The aim is the biaxial strain in the (001) plane giving HfC (rock salt) a density of 13.100 g/cm³, within 0.020 g/cm³, found by PBE calculations in VASP 6.6.1. The computed data cover only the settings -2.4, -1.6, -0.8 and 0 %.

At -0.8 % the result is 12.768 g/cm³. The value so far is too low. Since stretching a crystal usually lowers its density, the next run uses -1.6 %, which gives 12.931 g/cm³.

A straight line through the last two runs reaches the target at about -2.43 %, and the nearest available setting, -2.4 %, gives 13.100 g/cm³. The target of 13.100 g/cm³ is thus met within the tolerance.